### A crystal with a set band gap among crystals that contain sulfur

11 crystals that contain sulfur are candidates. Target band gap: 5.4 eV, within 0.1 eV. Each is calculated in turn with PBE0 in VASP. The input structures are PBE relaxed structures. The candidates, with mean atomic mass as already known:

```
candidate           mean atomic mass (u)
Na3SbS4 (I-43m)                     39.9
HgPb4S5 (I-4m2)                    119.0
Zn2TeS (P-4m2)                      72.6
Zn3Hg2Te2Se2S (Cm)                 104.3
MgZn3TeSe2S (Pm)                    67.3
BaLa3As3S (P-6m2)                  101.4
ScCuSO (Pmm2)                       39.1
MgCdHg2Te3S (Pm)                   119.1
Cd7Te4Se2S (Cm)                    106.2
CdPbSeS (P3m1)                     107.7
BeS (wurtzite)                      20.5
```

The choice is guided by earlier results for crystals that contain sulfur: where the mean atomic mass is higher, the band gap is mostly smaller. Run 1 is Zn3Hg2Te2Se2S, with band gap at 0.6 eV. The value lies below the target, and a candidate with a lower mean atomic mass is taken: BeS (20.5 u), which gives 5.4 eV. This crystal lies within tolerance of the target, and the search is complete.